At what strain along [001] under uniaxial stress does HfO2 (P4_2/nmc) reach a mean nearest-neighbour distance of 2.055 Å, within 0.001 Å? Calculations with MACE-MPA-0 in MACE 0.3.16 can answer that, as follows. Of all the settings one might want, only 0, +1.5, +3 and +4.5 % can actually be computed.

Starting at 0 %, the calculation gives 2.062 Å. At an end of the range, the first value was too high. There is nothing further out to try, so the search steps inward to +3 %, where the value is 2.049 Å.

The linear estimate from the last two runs is about +1.6 %. The nearest setting I can use is +1.5 %, and it gives 2.055 Å. That is within tolerance of the target, so the search stops here.